## Locating the strain along [001] under uniaxial stress at which Sc5AlN6 (P2/m) reaches a set mean nearest-neighbour distance

Question: at which strain along [001] under uniaxial stress does the mean nearest-neighbour distance of Sc5AlN6 (P2/m) reach 2.1997 Å, within 0.0008 Å? We answer it with calculations using MACE-MPA-0 in MACE. The available settings are -3, -2, -1 and 0 %. There are no runs at any other setting.

The first calculation, at 0 %, yields 2.2047 Å. The value so far is too high. Since stretching a crystal usually moves its atoms apart, the next setting to try is -2 %, on the side that this points to. It gives 2.1942 Å.

On a straight line through the last two results, the target sits at about -1.0 %. At -1 %, the nearest setting, we get 2.1995 Å. That is within the tolerance, so the search stops here.